This section asks which pressure gives NaN3 (R-3m) an effective electron mass of 1.47 mₑ, within 0.01 mₑ, and answers it with r2SCAN calculations in GPAW. Calculations can be done at 0, 2.5, 5, 7.5 and 10 GPa and at no other setting.

The first run, at 7.5 GPa, gives 1.32 mₑ.

The value is too low. Since a single run does not show the direction, a second one follows at 10 GPa and gives 1.28 mₑ.

A straight line through the two latest results crosses the target near −1.9 GPa. The closest available setting is 0 GPa, and it yields 1.47 mₑ.

This agrees with 1.47 mₑ to within the tolerance, and the search is complete.